Finding a crystal with a chosen density of states near the Fermi level among crystals of space group R3m

Here we search among 9 crystals of space group R3m for a density of states near the Fermi level of 0.375 states/eV per atom. A result within 0.020 states/eV per atom counts as a match. We calculate the candidates one after another with PW91 in VASP 6.6.1. These calculations did not relax the structures themselves. The structures had already been relaxed with PBE.

The following table gives the mean atomic mass of each candidate. These values are known before the search begins.

```
candidate  mean atomic mass (u)
BaHfSiCl                     95
ZrNbSiGe                     71
Hg2PBr                      128
Hg2PCl                      117
Hg2BiCl                     161
TiVCN                        31
WMoC                         97
NbSiC2                       36
ZrNbSiC                      56
```

When we choose among the candidates, a pattern from earlier results helps. In crystals of space group R3m, those with a higher mean atomic mass mostly have a lower density of states near the Fermi level.

The first candidate is BaHfSiCl. Its density of states near the Fermi level comes out as 0.536 states/eV per atom.

The result is above the target. Moving to a higher mean atomic mass leads to Hg2PBr, whose mean atomic mass is 128 u. The calculation gives 0.124 states/eV per atom.

If we draw a straight line through the last two results, it reaches the target at a mean atomic mass of roughly 108 u. The closest remaining candidate is Hg2PCl (117 u), which gives 0.152 states/eV per atom.

Too low, so next comes WMoC with a lower mean atomic mass of 97 u, giving 0.503 states/eV per atom.

Here the search stops without a result. If we follow the rule that guided it and look at the values gathered so far, the mean atomic mass we are after should be between 97 u and 117 u. No untried candidate sits inside those bounds. Of all the crystals we computed in four runs, WMoC came closest, with a value of 0.503 states/eV per atom.